## Solving for strain along [010] under uniaxial stress: the minimum optical phonon frequency of Al4SbAsP2 (Pmm2)

Which strain along [010] under uniaxial stress yields a minimum optical phonon frequency of 38.23 cm⁻¹ (within 0.70 cm⁻¹) for Al4SbAsP2 (Pmm2)? We answer with GFN1-xTB calculations in tblite. The set of possible settings consists of -2, -1, 0, +1 and +2 % and nothing in between.

At 0 %, the first calculation yields 35.60 cm⁻¹. The result lies below the target. To find the direction, we run at -1 %, which yields 28.63 cm⁻¹. That moves away from the target, so the next run is at +1 %, in the opposite direction, and yields 38.42 cm⁻¹. The result meets the target 38.23 cm⁻¹ within the tolerance, and we stop here after three runs. An interpolation between the runs gives about +0.93 % for exactly 38.23 cm⁻¹.